We require the strain along [110] under uniaxial stress that brings the uniaxial stress of MnSi (P2_13) to -9.9 GPa (tolerance 0.9 GPa). Runs were made with VASP at the PBEsol level. Calculations can only be run at the following settings: -2.4, -1.2, +1.2 and +2.4 %.

We began at -1.2 %, which gives -4.6 GPa. It is known that more stretching needs more tensile stress. As the present value is too high, the next run uses -2.4 %, which returns -9.5 GPa. The result is within tolerance of the target of -9.9 GPa, and the search closes here.